# Finding the strain along [100] under uniaxial stress at which Si3Ge (P2/m) reaches a target minimum direct gap

For Si3Ge (P2/m), which strain along [100] under uniaxial stress brings the minimum direct gap to 0.400 eV, within 0.004 eV? We calculate it with PBE, using GPAW 26.7.0. Only -1, -0.5, 0, +0.5 and +1 % are possible settings for a run here.

At 0 % the result is 0.445 eV.

This is above the target, and one run is not enough to know which way to move. At +0.5 % the result is 0.467 eV.

A straight line through the last two runs reaches the target at about -1.02 %. The nearest available setting is -1 %, and it gives 0.399 eV.

This is close enough to 0.400 eV, within the tolerance. The search ends after three runs.

The table below lists every run described above, in the order they were made.

```
strain (%)  minimum direct gap (eV)
0                             0.445
0.5                           0.467
-1                            0.399
```